Mean nearest-neighbour distance among crystals of three elements

The task is to find, among 15 crystals of three elements, one with a mean nearest-neighbour distance of 2.56 Å, within 0.03 Å. Candidates are calculated one by one with PET-OMat-S in UPET 0.3.1. The mean atomic mass is known for all of them. It is listed below.

```
candidate,structure,mean atomic mass (u)
Co3Ni3Ru2,P-4m2,69
HfFe4Mo,P6_3mc,83
AuIrSe2,R-3m,137
Al3Ga5N8,Cm,34
Cs5Cd2As3,I4/mmm,111
Ta2ZnPb,Pmmm,159
B4Sb3P,Amm2,55
Al2BiAs,P3m1,84
ZnSiN2,R-3m,30
Cr4GaS8,F-43m,41
NiAgRh2,I4/mmm,93
Ta4CN2,I-4m2,109
LuScO3,P3m1,54
VW2N3,P-6m2,77
AgSbS2,I4_1/amd,73
```

Earlier data on crystals of three elements help here. Those with a higher mean atomic mass tend to have a larger mean nearest-neighbour distance. So the mean atomic mass points to the next candidate.

The first candidate is NiAgRh2. Its mean nearest-neighbour distance comes out at 2.69 Å. Too high. Next comes a crystal with a lower mean atomic mass, HfFe4Mo (83 u). Result: 2.51 Å. Linear estimate from the last two results: a mean atomic mass of about 86 u. The nearest remaining candidate is Al2BiAs (84 u). Result: 2.57 Å. The result is within the tolerance. The search ends with this crystal.